## Searching crystals that contain carbon for a chosen elastic constant C33

Task: pick out, from 11 crystals that contain carbon, one with an elastic constant C33 of 322 GPa (within 20 GPa). The elastic constant C33 comes from PBEsol runs in the unnamed code, one crystal per run.

Below is the formation energy for each candidate. These values come from earlier calculations.

```
candidate,formation energy (eV/atom)
Al2GeC (P6_3/mmc),-0.05
Ag2BC2 (I4/mmm),1.22
Ta2Nb2C3 (R3m),-0.62
TaGeC2 (R3m),0.36
TiZnCo6C2 (P4/mmm),-0.21
VWC2 (P-4m2),0.29
TiWC (P3m1),-0.52
Zr4CN3 (I4/mmm),-1.72
Zr4P4C (I4/mmm),-0.53
YMnC (P4/nmm),-0.32
Hf4CN3 (I4/mmm),-1.71
```

Among crystals that contain carbon, a higher formation energy mostly goes with a lower elastic constant C33. We use this to choose the next candidate.

First up is Ag2BC2, with a result of 88 GPa.

A lower formation energy should bring the value up. So we try VWC2, at 0.29 eV/atom. The result is 328 GPa.

That matches 322 GPa. The search ends after two runs.